The Debye temperature is to be 194.3 K, within 20.0 K, for one of 13 crystals of space group Cm. Candidates are calculated singly with SevenNet-l3i5, using SevenNet. Known values of mean atomic mass for the candidates:

| candidate | mean atomic mass (u) |
|---|---|
| ScAlGa2N4 | 33 |
| Sc3Zn2GaO8 | 33 |
| Sc3InO6 | 35 |
| W3Ge2SnO15 | 50 |
| TaNb2CN2 | 68 |
| AlIn3O6 | 47 |
| GaInBiP | 106 |
| AlGa5P5N | 45 |
| HfTi2NbO8 | 41 |
| Cd2HgO3 | 79 |
| La4B2N3O2 | 59 |
| Al3GaIn2As3N3 | 54 |
| MgZnAl4O8 | 23 |

Earlier results for crystals of space group Cm show that those with a higher mean atomic mass mostly have a lower Debye temperature. This guides the choice. Starting with La4B2N3O2, the calculated Debye temperature is 369.7 K. The value is too high. Moving to a higher mean atomic mass, TaNb2CN2 (68 u) gives 586.9 K. For TaNb2CN2 the value moved the wrong way, so the mean atomic mass is clearly not the only factor. The search carries on. Since the value exceeds the target, we choose a higher mean atomic mass: GaInBiP (106 u), which gives 189.6 K. This crystal therefore meets the requirement, which ends the search.